# Search for a target work function in a set of sheets that contain niobium

Which of 8 sheets that contain niobium has a work function of 5.076 eV, within 0.030 eV? The work function is calculated for one candidate at a time with r2SCAN in GPAW.

Earlier calculations provide the mean nearest-neighbour distance for every candidate, as given in the following table.

| candidate | mean nearest-neighbour distance (Å) |
|---|---|
| Nb2PdTe6 | 2.718 |
| NbSn3S8 | 2.528 |
| NbMoTe4 | 2.768 |
| NbMoS4 | 2.425 |
| Nb2PdS6 | 2.405 |
| Nb2CO2 | 2.108 |
| NbMoSe4 | 2.552 |
| Nb2Te3Se | 2.688 |

For sheets that contain niobium, previous results indicate that the work function is mostly smaller where the mean nearest-neighbour distance is larger. The choice of candidates is guided accordingly. The first candidate is NbMoS4, with a work function of 6.204 eV. The result is too high, so a crystal with a larger mean nearest-neighbour distance is taken next: NbMoTe4, with a mean nearest-neighbour distance of 2.768 Å. It gives 5.060 eV. This crystal therefore meets the requirement, and the search concludes after two runs.